The target is a maximum zone-centre phonon frequency without LO shift of 237.3 cm⁻¹, within 4.0 cm⁻¹. There are 11 crystals with the Heusler structure that contain mercury to choose from. Each is calculated in turn with PBEsol in GPAW 26.7.0.

Earlier calculations report the mean nearest-neighbour distance for all candidates. The values are collected in the following table.

```
candidate	mean nearest-neighbour distance (Å)
SrCaHg2	3.3245
Ta2HgMo	2.8330
MgZn2Hg	2.8335
TiCo2Hg	2.5909
Ni2HgGe	2.6166
NaSrHg2	3.3021
SrCdHg2	3.1950
CuHg2Bi	3.0612
SrTlHg2	3.2596
NaHg2Bi	3.2090
LiHg2Bi	3.1394
```

We choose candidates using a trend in earlier results for crystals with the Heusler structure that contain mercury. In these, the maximum zone-centre phonon frequency without LO shift is mostly lower when the mean nearest-neighbour distance is larger.

NaSrHg2 is the first candidate. It gives 146.7 cm⁻¹. This is under the target. Next is Ta2HgMo, with a smaller mean nearest-neighbour distance of 2.8330 Å. The result is 188.2 cm⁻¹. The result is below the target. The next choice is TiCo2Hg, with a smaller mean nearest-neighbour distance of 2.5909 Å. It gives 234.5 cm⁻¹. This crystal meets the target. The search took three runs.